Density of Si2GeSn3N8 (Pm) as a function of pressure

Which pressure brings the density of Si2GeSn3N8 (Pm) to 5.442 g/cm³? We accept results within 0.010 g/cm³. Each run is done with VASP 6.6.1 at the PBEsol level. Runs are only possible at 0, 2, 4 and 6 GPa.

The search begins at 0 GPa, with a result of 5.280 g/cm³.

So far the result is too low. From physics, pressure raises the density. The next setting is chosen on the side this points to. 4 GPa gives 5.439 g/cm³.

That is close enough to 5.442 g/cm³. We stop after two runs.